**Finding the strain along [100] under uniaxial stress that gives Pt2Si (I4/mmm) a chosen mean nearest-neighbour distance**

Let me now determine at which strain along [100] under uniaxial stress the mean nearest-neighbour distance of Pt2Si (I4/mmm) equals 2.443 Å to within 0.002 Å. I calculate it with PBEsol, running VASP. Keep in mind that the only settings I am able to compute are 0, +1.2, +2.4 and +3.6 %.

The first run, at 0 %, gives 2.464 Å. My first run used a setting at one end of the range, and the value came out too high. That leaves settings on one side only, so I try +2.4 % next, which gives 2.446 Å. The value moved towards the target without reaching it, so I go further, to +3.6 %. It gives 2.437 Å. The target 2.443 Å lies between the results for +2.4 % and +3.6 %, which are neighbouring settings, but neither is close enough. The nearer of the two is +2.4 %, with 2.446 Å. A straight line between them would reach the target at about +2.8 %.